The question is at which biaxial strain in the (0001) plane the volume per atom of WMoN2 (P-3m1) reaches 10.08 Å³, within 0.01 Å³. Calculations with PBE in Quantum ESPRESSO are used to answer it. It should be recorded that runs were possible at -1.5, -1, -0.5 and 0 % and at no other settings.

A first calculation was made at -1.5 %. It gave 9.94 Å³. It is known that stretching a crystal usually gives it more volume. As the present value is too low, the search moved to -1 %, which gave 10.01 Å³.

A linear estimate from the last two results places the target near -0.50 %. The run at -0.5 %, the closest setting available, gave 10.08 Å³. The result agrees with the target of 10.08 Å³ within the tolerance, so no further runs are needed. The search took three runs.